### Tuning the transverse strain of Sn (diamond) by strain along [001] under uniaxial stress

At which strain along [001] under uniaxial stress does the transverse strain of Sn (diamond) come to 0.539 %, within 0.050 %? Calculations with PBEsol in GPAW answer this. Runs are available only at the following settings: -1.6, -0.8, +0.8 and +1.6 %.

The search starts at +1.6 %, which gives −0.530 %. Going to −0.8 % is the natural next step, because the value is too low and a crystal that is stretched in one direction usually shrinks across it. The run at −0.8 % gives 0.276 %. Drawing a straight line through the last two results puts the target near −1.58 %. The closest setting on offer is −1.6 %, and it gives 0.561 %. This result is close enough to the target of 0.539 %, and the search stops after three runs.